# Search over pressure for a chosen mean nearest-neighbour distance of Zn5CdO6 (P3m1)

Using PET-OMat-S in UPET, I search for the pressure that gives Zn5CdO6 (P3m1) a mean nearest-neighbour distance of 2.014 Å, with a tolerance of 0.003 Å. The available settings are 0, 4, 8, 12 and 16 GPa. I cannot run the calculation at any other value.

Starting at 12 GPa, I get 1.961 Å. At this point the result was too low. It is known that pressure usually brings the atoms closer together, so the next run used 8 GPa and gave 1.977 Å. From the last two runs, a linear estimate gives roughly -1.2 GPa. I use 0 GPa, as close as the settings allow, and get 2.013 Å. This result is close enough to the target of 2.014 Å, and I end the search after three runs.